Using UPET with PET-OMat-S, candidates among 11 crystals that contain tin are calculated one by one until one has a Debye temperature of 186.9 K, within 10.0 K.

Listed here: volume per atom for every candidate, taken from earlier calculations.

| candidate | structure | volume per atom (Å³) |
|---|---|---|
| Si8Ge3Sn | Cm | 22.28 |
| SnPb3S4 | Cmmm | 26.53 |
| Cs4SnPb3I12 | Pm | 48.20 |
| SnO2 | Pa-3 | 11.55 |
| Ca2SnPCl3 | P4/mmm | 27.34 |
| SnPbSe2 | P4/mmm | 28.98 |
| Pd4Ge2SnPb | P2_1 | 18.75 |
| HfCuSn | P-62m | 18.73 |
| Si3Ge5Sn2 | Cm | 24.83 |
| Si4Ge3SnPbC3 | Cm | 17.77 |
| PdSnTe2S2 | P2/m | 25.39 |

Earlier results for crystals that contain tin show that those with a larger volume per atom mostly have a lower Debye temperature. This guides the choice.

Beginning with SnPb3S4 gives 220.2 K. The result is above target. Next comes SnPbSe2, whose volume per atom is larger at 28.98 Å³, and it gives 195.1 K. This is the crystal that was looked for, so the search stops here.